Screening crystals that contain aluminium for a chosen band gap

The task: find which of 14 crystals that contain aluminium reaches a band gap of 0.874 eV, within 0.100 eV, calculating one candidate at a time with r2SCAN in GPAW 26.7.0. Relaxation of the structures was done separately, with PBE. For all candidates the mean atomic mass is known beforehand:

| candidate | structure | mean atomic mass (u) |
|---|---|---|
| ScAlGaN3 | P3m1 | 31 |
| AlInAsP | P3m1 | 62 |
| Al7Ir3WMo | P312 | 87 |
| Al2Ga3InP6 | Pm | 47 |
| Ga3AlAs4 | P3m1 | 67 |
| Al2GaAs3 | I-4m2 | 58 |
| ScAl2InO6 | R3 | 31 |
| LaYAl4 | F-43m | 56 |
| Al3As2P | P3m1 | 44 |
| TiAl8CuRh2 | Cmmm | 44 |
| Al2Ga4SbN5 | P3m1 | 44 |
| GaAlP2 | P-4m2 | 40 |
| AlGa5In2N8 | P3m1 | 45 |
| ScAlGa2N4 | P3m1 | 33 |

For crystals that contain aluminium, earlier results link a higher mean atomic mass to lower values of band gap in most cases, which guides the choice of candidate.

The first result, for ScAl2InO6, is 3.978 eV.

This is more than the target, which points toward a higher mean atomic mass. Ga3AlAs4, with 67 u, gives 0.892 eV.

Being close enough to 0.874 eV, this crystal ends the search.